This section searches for the share of Mo replaced by Cr at which TiMoN2 (P-6) has a bulk modulus of 285 GPa, within 2 GPa. The runs use PET-OMat-S in UPET 0.3.1. Results are available for 0, 33.3, 66.7 and 100 %, and nowhere in between.

First, at 33.3 %: 258 GPa. Too low so far. A single point cannot tell which way the value moves, so another run is made at 66.7 %, giving 248 GPa.

The last step went the wrong way, so the next run is on the other side, at 0 %. It gives 284 GPa. This is within the tolerance, so the search ends here.

Below is a record of each run described so far, listed in the order in which it was carried out.

```
share replaced (%)  bulk modulus (GPa)
33.3                               258
66.7                               248
0                                  284
```